Using UPET 0.3.1 at the PET-OMAD-S level, we searched for the pressure giving Sr2Cl2O (Cmmm) a mean nearest-neighbour distance of 2.63 Å, within 0.01 Å. We can carry out calculations at 0, 1.5, 3 and 6 GPa, and at no other settings.

A first calculation at 1.5 GPa yields 2.65 Å.

The value so far is too high. Since pressure usually brings the atoms closer together, the next run uses 3 GPa, which gives 2.63 Å.

That meets the tolerance, and the search finishes after two runs.